Finding the biaxial strain in the (001) plane that gives RuAs2 (Pnnm) the wanted band gap

I looked for the biaxial strain in the (001) plane that brings the band gap of RuAs2 (Pnnm) to 1.516 eV, within 0.004 eV, using PBE0@PBE in GPAW. Structural relaxation was done separately, with PBEsol, before any of these values were calculated. For reference, the setup only allows runs at -1, 0, +1 and +2 %.

The first setting tried is 0 %, which gives 1.544 eV. That's too high, and from one run there's no telling which way to go, so the second run is at +2 %. It gives 1.593 eV. A straight-line fit to the last two runs points to about −1.1 %. The nearest setting is −1 %, with a result of 1.513 eV. That's within the tolerance, so the search is done.